**Search over biaxial strain in the (0001) plane for a target volume per atom of SrCu5 (P6/mmm)**

The aim is a volume per atom of 15.134 Å³ for SrCu5 (P6/mmm), within 0.030 Å³, and the biaxial strain in the (0001) plane needed for it is determined by calculation (PBEsol, SIESTA 5.4.2). Runs are possible at -3, -2, -1 and 0 % and at no other settings.

A first run was made at -3 %, giving 14.784 Å³. Because stretching a crystal usually gives it more volume, a value that is too low indicates on which side the next setting should lie. The run is therefore made with -1 %. It gives 15.128 Å³. The result lies within the tolerance of the target, and no further runs are made. In total, two runs were required.